Calculations with PET-OMAD-S in UPET are used to find a suitable share of Pd replaced by Rh for Pd (fcc). The target is a mean nearest-neighbour distance of 2.6728 Å. The tolerance is 0.0030 Å. Runs are possible only at the following settings: 0, 25, 50, 75 and 100 %.

The starting setting is 75 %. The calculated value there is 2.6880 Å.

The value is too high. One run is not enough to know which way to go. A second run at 100 % provides this. It gives 2.6713 Å.

This value lies within the tolerance. The search is complete after two runs.